## The substitution energy of fluorine-doped crystals that contain nitrogen and the selection of a candidate

The question was which of 12 fluorine-doped crystals that contain nitrogen had a substitution energy of 1.916 eV, within 0.100 eV. The substitution energy was calculated with SevenNet-l3i5 in SevenNet, one candidate at a time. The distance to the site's neighbours of each candidate was known from earlier calculations and is listed in the following table.

```
candidate  crystal structure                                                            defect  mean distance to neighbours (Å)
TaNbN                   P31m                                         F-doped, cell of 27 atoms                             2.26
MgSiN2                Pna2_1                                         F-doped, cell of 32 atoms                             1.88
Ti3CN2                 P-3m1                                         F-doped, cell of 24 atoms                             2.29
Hf3CN2                  C2/c                                         F-doped, cell of 36 atoms                             2.38
ZrTiN2                  R-3m                                         F-doped, cell of 28 atoms                             2.34
Zr4C3N                 Pm-3m                                         F-doped, cell of 32 atoms                             2.47
Si2N2O                Cmc2_1                                         F-doped, cell of 30 atoms                             1.84
Ta6CN2                 P-31m                                         F-doped, cell of 27 atoms                             2.29
Hf2SN2              P6_3/mmc                                         F-doped, cell of 30 atoms                             3.00
Ti2CN                   R-3m                                         F-doped, cell of 28 atoms                             2.28
Ge2N2O                Cmc2_1                                         F-doped, cell of 30 atoms                             2.01
ZrHfN2                P4/mmm  F-doped, +1% biaxial strain in the (001) plane, cell of 32 atoms                             2.33
```

Earlier results for fluorine-doped crystals that contain nitrogen had shown that those with a larger distance to the site's neighbours mostly had a lower substitution energy, and this guided the choice. For F-doped Ti2CN, the first candidate, the substitution energy was -0.800 eV. The result fell short of the target, and a candidate with a smaller distance to the site's neighbours was chosen, F-doped Si2N2O at 1.84 Å. This gave 1.921 eV. This met the target: F-doped Si2N2O gave 1.921 eV, and no further candidates were needed.